The question is which number of layers brings the electron affinity of As (Cmce) to 3.85 eV, within 0.02 eV. Calculations with r2SCAN+D3(BJ) in VASP answer it. The set of possible settings is limited to 1, 2, 3 and 5 layers.

The search starts at 3 layers. The result is 4.12 eV. The value exceeds the target. One run cannot show which way to go. A second run at 1 layer gives 3.84 eV. This meets the target of 3.85 eV within the tolerance. The search stops after two runs.